Consider ScAl2GaO6 (R3). Calculations with PBE in SIESTA are used to find the strain along [0001] under uniaxial stress at which its minimum direct gap equals 4.71 eV, to within 0.01 eV. We start from structures that had already been relaxed with PBEsol. The setting cannot be varied freely here, because results can be obtained at 0, +0.5, +1 and +1.5 % and at no other values.

Our first run is made at 0 %, and it gives 4.67 eV. With the first setting taken from one end of the range, the value it gives is too low, and so the search can only continue in one direction. Moving on to +1 %, we obtain 4.76 eV.

A straight line through the last two runs reaches the target at about +0.44 %. The nearest available setting is +0.5 %, and it gives 4.72 eV. This is within the tolerance of the target, so the search ends here.